At which biaxial strain in the (010) plane does the density of HfTe5 (Cmcm) reach 7.09 g/cm³, within 0.02 g/cm³? Calculations with SevenNet-0+D3(BJ) in SevenNet answer this. Calculations are available only at the following settings: -2, -1, 0, +1 and +2 %.

Our starting point is 0 %, which gives 7.18 g/cm³. The value so far is too high. Since stretching a crystal usually lowers its density, the next setting should lie on the side this indicates, so we try +2 %. It gives 7.01 g/cm³. If we draw a straight line through the last two results, it meets the target near +1.1 %. We run at +1 %, the closest setting available, and obtain 7.09 g/cm³. The result lies within the tolerance, so no further runs are needed.